Calculations with HSE06 in VASP 6.6.1 are used to search 8 crystals that contain antimony for a maximum zone-centre phonon frequency without LO shift of 635.63 cm⁻¹, within 20.00 cm⁻¹. One candidate is calculated at a time.

The following table summarises the mean nearest-neighbour distance of the candidates, taken from earlier calculations.

| candidate | structure | mean nearest-neighbour distance (Å) |
|---|---|---|
| MgInSb | half-Heusler | 3.0583 |
| CsZnSb | P-6m2 | 3.1108 |
| AlSb | zinc blende | 2.6721 |
| ZrIrSb | half-Heusler | 2.7285 |
| B2SbP | P-4m2 | 2.0663 |
| TiIrSb | half-Heusler | 2.6438 |
| MgAuSb | half-Heusler | 2.7996 |
| HfIrSb | half-Heusler | 2.7146 |

The selection relies on a trend seen in earlier results for crystals that contain antimony: those with a larger mean nearest-neighbour distance mostly have a lower maximum zone-centre phonon frequency without LO shift.

The initial candidate is CsZnSb, which gives 197.44 cm⁻¹.

With the result too low, a candidate with a smaller mean nearest-neighbour distance is selected, namely B2SbP at 2.0663 Å. It yields 733.14 cm⁻¹.

To lower the result, the next crystal has a larger mean nearest-neighbour distance: TiIrSb, at 2.6438 Å. Its calculation gives 237.35 cm⁻¹.

The search is closed without a match. Based on the results obtained and the rule used to guide the search, the desired crystal should have a mean nearest-neighbour distance between 2.0663 Å and 2.6438 Å, but none of the remaining candidates falls in that range. The closest result was that of B2SbP, at 733.14 cm⁻¹.